The target is a volume per atom of 9.51 Å³ for ZrSi2GeO8 (C2/m), within 0.01 Å³. The setting to vary is the biaxial strain in the (001) plane. Each run uses PET-OMAD-S in UPET. The search is limited to the settings 0, +0.8, +1.6 and +2.4 %.

We start at 0 %. The result is 9.41 Å³. The value so far is too low. We know that stretching a crystal usually gives it more volume. The next setting is therefore +0.8 %. It gives 9.48 Å³. This moved toward the target but did not reach it. The next setting is +1.6 %, beyond the last. It yields 9.55 Å³. The target 9.51 Å³ lies between the results for +0.8 % and +1.6 %. No setting exists between these two. Neither result is within the tolerance. The best available is +0.8 %, giving 9.48 Å³. A line through both results meets the target at roughly +1.14 %.